# Selecting a crystal by effective hole mass among crystals that contain tantalum

Of 8 crystals that contain tantalum, one with an effective hole mass of 1.596 mₑ, within 0.070 mₑ, is sought. Each candidate is calculated in turn with AM05 in SIESTA. All structures were first relaxed with r2SCAN. Earlier calculations give the following values of minimum direct gap for the candidates.

```
candidate              minimum direct gap (eV)
LuTaO4 (P2/c)                              4.3
Ba3Ta2SnO9 (P6_3/mmc)                      2.4
SrTa2Bi2O9 (I4/mmm)                        2.6
Ta2S5 (C2/c)                               0.5
Ba3CaTa2O9 (P6_3/mmc)                      3.6
LiLaTa2O7 (I-4m2)                          2.4
Ba3SrTa2O9 (P6_3/mmc)                      3.8
Sr2TaInO6 (P4/mmm)                         2.3
```

In earlier results for crystals that contain tantalum, the effective hole mass is mostly larger where the minimum direct gap is larger. This is used to select among the candidates.

First, Ta2S5. Result: 0.404 mₑ. Too low. Next candidate, larger in minimum direct gap: Sr2TaInO6 (2.3 eV), with 0.638 mₑ. Too low, so a crystal with a larger minimum direct gap is next: Ba3SrTa2O9, with minimum direct gap 3.8 eV. It gives 2.422 mₑ. Too high. Next candidate, smaller in minimum direct gap: SrTa2Bi2O9 (2.6 eV), with 1.553 mₑ. The result matches the target 1.596 mₑ, so this is the crystal looked for. The search stops after four runs.